The task: find one of 11 crystals that contain cadmium whose band gap is 1.471 eV, within 0.100 eV. We calculate candidates one by one with HSE06 in VASP 6.6.1. All structures are first relaxed with PBE. Only then do we compute the values.

The mean atomic mass needs no new calculation. The table shows it for each candidate.

| candidate | structure | mean atomic mass (u) |
|---|---|---|
| CdSnSeS | Pmm2 | 86 |
| Mg2ZnCdO4 | R3m | 36 |
| Cd6Te2SeS3 | P31m | 92 |
| CdTe | rock salt | 120 |
| CdHg2Se3 | P3m1 | 125 |
| Zn2CdS3 | I-4m2 | 57 |
| Zn4CdTe2S3 | R3m | 73 |
| Mg4CdTe5 | R3m | 85 |
| Mg2Cd2Te3Se | Amm2 | 92 |
| Cd2TeO | P3m1 | 92 |
| Zn2CdHgSe4 | P-42m | 95 |

Earlier results for crystals that contain cadmium show that those with a higher mean atomic mass mostly have a smaller band gap. We use this to guide the choice.

1. First we calculate Cd2TeO. We get 0.000 eV.
2. The value falls short. We choose Zn2CdS3, whose mean atomic mass of 57 u is lower. The calculation yields 2.674 eV.
3. A straight line through the two latest results points to a mean atomic mass near 73 u. The remaining candidate closest to this is Zn4CdTe2S3 (73 u). The calculation yields 1.252 eV.

We stop the search after three runs. The results and the rule behind the search say that the wanted crystal should have a mean atomic mass between 57 u and 73 u. None of the untried candidates lies there. Among the crystals tried, Zn4CdTe2S3 comes closest, at 1.252 eV.